The question is which of 14 crystals that contain molybdenum has a minimum direct gap of 3.19 eV, within 0.02 eV. The minimum direct gap is calculated with PBE+D3(BJ) in GPAW 26.7.0, one candidate at a time. Earlier calculations have already provided the volume per atom of every candidate, summarised in the table that follows.

```json
[
  {"candidate": "WMoSe3S", "structure": "Pmn2_1", "volume per atom (Å³)": 19.2},
  {"candidate": "Mo2SeS3", "structure": "P2/m", "volume per atom (Å³)": 17.9},
  {"candidate": "Mo4Se7S", "structure": "Pm", "volume per atom (Å³)": 19.4},
  {"candidate": "MoO3", "structure": "Ama2", "volume per atom (Å³)": 15.4},
  {"candidate": "WMoS4", "structure": "P-3m1", "volume per atom (Å³)": 17.3},
  {"candidate": "WMoTeSe3", "structure": "P2/m", "volume per atom (Å³)": 20.8},
  {"candidate": "WMo3Se2S6", "structure": "Pm", "volume per atom (Å³)": 17.9},
  {"candidate": "WMoSe4", "structure": "C2/m", "volume per atom (Å³)": 19.7},
  {"candidate": "MoTeS", "structure": "P6_3mc", "volume per atom (Å³)": 20.2},
  {"candidate": "Mo2Se3S", "structure": "C2/m", "volume per atom (Å³)": 19.1},
  {"candidate": "W3MoS8", "structure": "P-6m2", "volume per atom (Å³)": 17.4},
  {"candidate": "Mo4Te2Se5S", "structure": "Pm", "volume per atom (Å³)": 20.4},
  {"candidate": "Mo2TeSe3", "structure": "Cm", "volume per atom (Å³)": 20.8},
  {"candidate": "WMoTe4", "structure": "P-6m2", "volume per atom (Å³)": 24.0}
]
```

Within crystals that contain molybdenum, previous results suggest that a larger volume per atom usually comes with a smaller minimum direct gap, so the volume per atom serves as a guide. First to be calculated is WMoTe4, which comes out at 0.98 eV. As the result is too low, the search moves to a smaller volume per atom and takes MoO3 (15.4 Å³), which comes out at 3.19 eV. The result lies within the allowed deviation from the target, and this crystal ends the search.